Among 12 crystals of space group R-3m, a crystal is sought whose minimum direct gap is 2.8 eV, within 0.1 eV. Each candidate is calculated in turn with r2SCAN+rVV10, using VASP. The structures used were those relaxed previously with PBE+D3(BJ), a separate method.

The following table lists the mean atomic mass of each candidate, which is already known.

```
candidate  mean atomic mass (u)
La2Se3                    102.9
Bi2Se3                    131.0
Y2Se3                      82.9
MgCl2                      31.7
HfNCl                      76.0
Sb2TeSe2                  105.8
Bi2Te2S                   141.0
Sc2Te3                     94.5
GaS                        50.9
Sc2Se3                     65.4
HfBrN                      90.8
Tl2O                      141.6
```

Previous calculations on crystals of space group R-3m show a tendency for the minimum direct gap to be smaller when the mean atomic mass is higher, and this informs the selection.

1. For the first candidate, MgCl2, the minimum direct gap is found to be 6.4 eV.
2. Since the result is too high, Sb2TeSe2 is chosen next for its higher mean atomic mass of 105.8 u. The result is 0.3 eV.
3. Drawing a straight line through the two latest results gives a mean atomic mass of about 75.4 u. HfNCl, with 76.0 u, is closest among those left and yields 2.9 eV.

This crystal is the one sought, and the search ends here.